We want the pressure at which Ba (bcc) has a Fermi velocity of 4.5 ×10⁵ m/s. A deviation of up to 0.1 ×10⁵ m/s is acceptable. The calculations use PBE in Elk 10.4.9. The atomic positions and cells had already been relaxed with PBEsol. Runs are available only at 0, 1.5, 3 and 4.5 GPa.

The starting point is 0 GPa. There the value is 4.0 ×10⁵ m/s. The search starts at the edge of the range of settings. That first value is already too low. So every remaining candidate lies on one side. Next comes 1.5 GPa. The result is 4.3 ×10⁵ m/s. By a linear estimate, the target lies at about 2.5 GPa. The nearest setting available is 3 GPa, which yields 4.5 ×10⁵ m/s. The result is close enough to 4.5 ×10⁵ m/s. The search is complete after three runs.